Finding the share of Ca replaced by Pb that gives CaS (rock salt) a chosen linear thermal expansion coefficient at 300 K

The aim is a linear thermal expansion coefficient at 300 K of 13.3 ×10⁻⁶/K for CaS (rock salt), within 0.2 ×10⁻⁶/K, and the setting to vary is the share of Ca replaced by Pb. Each run is a PBEsol calculation in VASP. Runs are possible at 0, 25, 50, 75 and 100 %, and at no other settings.

My first calculation is at 25 %. It gives 13.8 ×10⁻⁶/K. So far the result is too high, but one point alone does not show the direction. At 75 % I obtain 16.8 ×10⁻⁶/K. Since the last step took me further from the target, I go to 0 % on the other side. There I get 13.4 ×10⁻⁶/K. That meets the target 13.3 ×10⁻⁶/K within the tolerance, and I stop.

The next table gathers the runs described so far, listed in the order I ran them.

<table>
<tr><th>share replaced (%)</th><th>linear thermal expansion at 300 K (×10⁻⁶/K)</th></tr>
<tr><td>25</td><td>13.8</td></tr>
<tr><td>75</td><td>16.8</td></tr>
<tr><td>0</td><td>13.4</td></tr>
</table>